Share of K replaced by Li as a route to a target Young's modulus in KI (rock salt)

At what share of K replaced by Li does the Young's modulus of KI (rock salt) reach 37.07 GPa within 1.00 GPa? Runs with PBEsol in VASP settle this. Calculations are available only at 0, 25, 50, 75 and 100 %, so the answer must be chosen from these settings.

In the first run, at 50 %, the value obtained is 20.42 GPa. The value is below the target. As a single point gives no direction, the next run is at 25 %, which yields 17.49 GPa. Because the value moved the wrong way, the direction is reversed and 75 % is tried, giving 25.77 GPa. Moving on in the same direction to 100 % gives 37.03 GPa, since the previous step had not gone far enough. This agrees with the target of 37.07 GPa within the tolerance, so the search ends after four runs.